Picking from crystals that contain bromine by band gap

Candidates are 8 crystals that contain bromine. Want band gap at 1.5 eV, within 0.1 eV. revPBE in SIESTA, one at a time. Relaxation was done separately, with PBEsol.

Candidates and their mean atomic mass, known in advance:

| candidate | structure | mean atomic mass (u) |
|---|---|---|
| K2CrAgBr6 | Fm-3m | 71.7 |
| Cs2Pb2I3Br3 | Pmm2 | 130.1 |
| Cs2Pb2Br3F3 | Pmm2 | 97.7 |
| CaTiAsBr | Pmm2 | 60.7 |
| K2AgWBr6 | Fm-3m | 84.9 |
| K2AgMoBr6 | Fm-3m | 76.1 |
| Cs2Pb2Br3Cl3 | Pmm2 | 102.6 |
| Cs2Pb2H3Br3 | Pmm2 | 92.3 |

We pick using a trend seen before in crystals that contain bromine. Those with a higher mean atomic mass mostly have a larger band gap. The trend is not assumed beyond crystals that contain bromine.

K2AgWBr6 first. Result: 0.0 eV. Too low a result points to a higher mean atomic mass, and Cs2Pb2I3Br3, at 130.1 u, is calculated next, yielding 1.5 eV. This crystal is the one we wanted. Search done after two runs.